Candidates: 10 crystals of space group P-3m1. Wanted: a minimum direct gap of 4.0 eV, allowing 0.1 eV. Each is calculated in turn with r2SCAN+D3(BJ) in the unnamed code. Table of formation energies for the candidates, taken from earlier calculations:

| candidate | formation energy (eV/atom) |
|---|---|
| ScGaAu2S4 | -1.00 |
| ScInCu2O4 | -1.96 |
| MgZn2N2 | -0.37 |
| LuInCu2O4 | -1.95 |
| V2Pd3S8 | -0.72 |
| ScGaAu2Se4 | -0.75 |
| MgMn2O8 | -1.51 |
| AlInCu2O4 | -1.70 |
| Ca2SF2 | -3.56 |
| ScGaAu2O4 | -1.87 |

In earlier results for crystals of space group P-3m1, a smaller minimum direct gap was mostly found together with a higher formation energy. This steers the choice.

First candidate: MgZn2N2, minimum direct gap 0.8 eV.

Going to a lower formation energy because the value is too low: Ca2SF2, formation energy -3.56 eV/atom, result 4.1 eV.

Match found: this is the crystal that was looked for. Search closed.